**Finding the strain along [0001] under uniaxial stress that gives AlInCdO4 (R3m) a chosen mean nearest-neighbour distance**

The aim is to set the strain along [0001] under uniaxial stress so that AlInCdO4 (R3m) reaches a mean nearest-neighbour distance of 1.9835 Å, to within 0.0010 Å. Calculations with PET-OMAD-S in UPET are used for this. Bear in mind that the runs are limited to -2, -1, 0, +1 and +2 %.

To begin, we take +2 %. This yields 2.0095 Å.

The result so far is too high. Physics gives a guide here: stretching a crystal usually moves its atoms apart. Following it, we choose 0 % and obtain 1.9965 Å.

A linear estimate from the last two points puts the target near -2.0 %. We run at -2 %, the closest setting on offer, and get 1.9840 Å.

That lies within the tolerance. The search is complete after three runs.